The question here is which of 9 films that contain nitrogen reaches a work function of 4.1 eV, within 0.1 eV. Candidates are calculated one after the other with LDA, using GPAW. The table below lists the mean nearest-neighbour distance of each candidate, taken from earlier calculations.

```
candidate,crystal structure,film,mean nearest-neighbour distance (Å)
TaN(11-20),WC type,7.3 Å,2.116
ZrN(10-10),NiAs type,10.9 Å,2.213
La2Y3N5(001),–,"12 Å, La at the surface",2.356
B6AsP2N3(10-10),P31m,4.3 Å,1.586
TaNbN2(010),Imm2,7.2 Å,2.083
WN(11-20),WC type,8.5 Å,2.100
Y3Sc2N5(001),–,"12 Å, Sc at the surface",2.224
ZrTiN2(110),P4/mmm,6.6 Å,2.117
TiN(001),rock salt,10.4 Å,2.045
```

Among films that contain nitrogen, earlier results suggest that the work function mostly falls as the mean nearest-neighbour distance rises. The search uses this to choose the next candidate.

The search begins with ZrTiN2(110), which gives 2.7 eV. That is below the target. The next candidate therefore has a smaller mean nearest-neighbour distance: TiN(001), at 2.045 Å, which gives 3.2 eV. To bring the result up, the search picks a crystal with a smaller mean nearest-neighbour distance: B6AsP2N3(10-10) (1.586 Å). It gives 5.4 eV. This search did not find a matching crystal in three runs. Its results, read together with the search rule, place the wanted mean nearest-neighbour distance between 1.586 Å and 2.045 Å. No untried candidate has a mean nearest-neighbour distance within those bounds. The closest value obtained was 3.2 eV, for TiN(001).